### Searching among crystals that contain chlorine for a given effective hole mass

We have 10 crystals that contain chlorine and want one with an effective hole mass of 2.9 mₑ, allowing 0.1 mₑ. Calculations with PBE in PySCF 2.15.1 are made for one candidate at a time. The atomic positions and cell shapes come from an earlier relaxation with PBEsol.

Earlier calculations have already provided the band gap for all candidates. They are collected in the following table.

```
candidate	band gap (eV)
BaPCl (Cc)	0.567
Tl3Br2Cl (P-6m2)	1.841
Ca3PCl3 (Pm-3m)	1.826
CsGeBrCl2 (P4/mmm)	0.359
Cs2Pb2Br3Cl3 (R-3m)	1.568
CsPbIBrCl (Pmmm)	1.320
CaCl2 (Pnnm)	5.405
CsRbPtCl6 (F-43m)	1.896
Cs2SnPbCl6 (P4/mmm)	1.109
CsPbBrCl2 (P4/mmm)	1.443
```

For crystals that contain chlorine, earlier results suggest that band gap and effective hole mass mostly rise together. A candidate with a larger band gap is therefore likely to have a larger effective hole mass, and we choose accordingly.

1. First we calculate CsPbIBrCl and find 0.1 mₑ.
2. This is too low, so we turn to a crystal with a larger band gap: CsRbPtCl6, whose band gap is 1.896 eV. It gives 2.9 mₑ.

This is the crystal we were looking for, and the search ends here after two runs.